Which of 11 crystals of space group P3m1 has a mean nearest-neighbour distance of 2.63 Å, within 0.02 Å? The mean nearest-neighbour distance is calculated with PBE+D3(BJ) in VASP for one candidate at a time. Each candidate's mean atomic mass is known beforehand and appears in the table below.

```
candidate     mean atomic mass (u)
Sb2TeSe                      112.5
CdTe                         120.0
TaMoTe2Se2                   115.0
Zn2PCl                        49.3
Hf3Sn2Te4Se6                 117.1
Sc3B5Sb8                      72.7
Ta2PtWSe8                    114.4
W2Mo2SeS7                     71.9
As2PBr                        65.2
SnSeS                         76.6
Ta2WMoSe8                    106.1
```

Earlier results for crystals of space group P3m1 show that those with a higher mean atomic mass mostly have a larger mean nearest-neighbour distance, which guides the choice among these candidates.

1. The first candidate is Ta2PtWSe8, and its mean nearest-neighbour distance comes out as 2.57 Å.
2. Next, because the value is too low, comes Hf3Sn2Te4Se6, whose mean atomic mass of 117.1 u is higher. Its result is 2.76 Å.
3. Since the result is too high, the next candidate has a lower mean atomic mass. This is TaMoTe2Se2, at 115.0 u, and it gives 2.63 Å.

The crystal thus meets the target within the tolerance, and the search ended.